Calculations with TPSS in VASP are used to find which of 9 crystals that contain cobalt has a net spin moment per atom of 0.31 μB to within 0.06 μB, treating one candidate at a time. Prior to these calculations, the structures had been relaxed with PBEsol.

For each candidate, the density of states near the Fermi level has already been calculated. The values are as follows.

\begin{tabular}{lr}
\hline
candidate & DOS within 0.2 eV of the Fermi level (states/eV per atom) \\
\hline
Fe2CoPt (Cmmm) & 0.886 \\
CoPd3 (Cu3Au type) & 1.565 \\
CoAg (WC type) & 0.671 \\
La2ZrCoO6 (P4/mmm) & 0.107 \\
La2TiCoO6 (P4/mmm) & 0.113 \\
CoPb2N2 (I4/mmm) & 0.540 \\
FeCoNi6 (Pmm2) & 1.082 \\
Cs2NaCoF6 (Fm-3m) & 0.757 \\
MnCoNiPt (Pmm2) & 0.859 \\
\hline
\end{tabular}

In earlier results for crystals that contain cobalt, the net spin moments per atom and densities of states near the Fermi level mostly rise together: a higher density of states near the Fermi level goes with a larger net spin moment per atom. The search draws on this.

The first candidate is CoAg, with a calculated net spin moment per atom of 0.89 μB. As the value is too high, a candidate with a lower density of states near the Fermi level is selected, namely La2TiCoO6, with 0.113 states/eV per atom. Its result is 0.08 μB. To bring the result up, a candidate with a higher density of states near the Fermi level is needed. The next calculation is for CoPb2N2, with a density of states near the Fermi level of 0.540 states/eV per atom, and gives 0.48 μB. This concludes the search without a suitable crystal. The computed values, read together with the search rule, indicate that the wanted density of states near the Fermi level lies between 0.113 states/eV per atom and 0.540 states/eV per atom. The list of untried candidates contains none in that range. The nearest result was 0.48 μB, found for CoPb2N2.